Tuning the minimum optical phonon frequency of NbSi2 (I4/mmm) by biaxial strain in the (001) plane

This search looks for the biaxial strain in the (001) plane that gives NbSi2 (I4/mmm) a minimum optical phonon frequency of 234 cm⁻¹, within 1 cm⁻¹. All runs use PET-OMat-S in UPET. Calculations can be done for -0.5, 0, +0.5 and +1 % and for no other settings.

The first run is at 0 %. It gives 240 cm⁻¹. This is too high. One run does not show which way to go, so a second run is made at +0.5 %. It gives 233 cm⁻¹. This lies within the tolerance. The search ends. An interpolated estimate for exactly 234 cm⁻¹: about +0.429 %.